### Finding the thickness of a film with (100) faces that gives WP (Pnma) a chosen mean nearest-neighbour distance

Aim of this experiment: find the thickness of a film with (100) faces that brings the mean nearest-neighbour distance of WP (Pnma) to 2.4157 Å (tolerance 0.0010 Å). Method: LDA, as implemented in SIESTA 5.4.2. Each run must use one of the settings 5.7, 8.5, 11.4 and 14.2 Å. Other settings are not available.

We start at 14.2 Å and obtain 2.4358 Å. Because the opening run was made at an extreme setting and already gave a value that is too high, the search can only move in one direction. We continue with 11.4 Å, which yields 2.4318 Å. The last step went the right way but not far enough. We go further, to 8.5 Å, and obtain 2.4219 Å. Since the last step moved toward the target but fell short, we continue in the same direction to 5.7 Å, which yields 2.4158 Å. The target is reached within the tolerance after four runs, and the search is complete.

For reference, all runs are collected in the following table in the order they were carried out.

```
thickness (Å)  mean nearest-neighbour distance (Å)
14.2                                        2.4358
11.4                                        2.4318
8.5                                         2.4219
5.7                                         2.4158
```